For ZrV2CN2 (P3m1), we search for the thickness of a film with (11-20) faces that brings the work function to 3.292 eV, within 0.010 eV. Each run uses r2SCAN in the unnamed plane-wave code. Only the settings 4.5, 6.1, 7.6 and 9.1 Å are available for a run, and the search stays within them.

We start at 9.1 Å and obtain 3.263 eV. The search starts at the end of the available range, but the value there is too low. As a result, every remaining candidate lies on one side, and 7.6 Å comes next. It yields 3.298 eV. With this value inside the tolerance, no further run is needed.